For AuTe2Cl (Cmcm), find the pressure at which the lattice parameter c comes to 8.6732 Å within 0.0050 Å. Each run is a calculation with PBE in VASP. The setting must be one of 0, 0.5, 1, 1.5 and 2 GPa, as no other runs are possible.

The first run, at 0 GPa, gives 8.7744 Å. Here the value is too high. It is known that pressure usually shortens the lattice parameters, so 0.5 GPa is chosen next. The run gives 8.7508 Å. Next comes 2 GPa, the available setting nearest to 2.14 GPa, where a straight line through the last two runs reaches the target. It gives 8.6731 Å. This is within the tolerance, so the search ends here.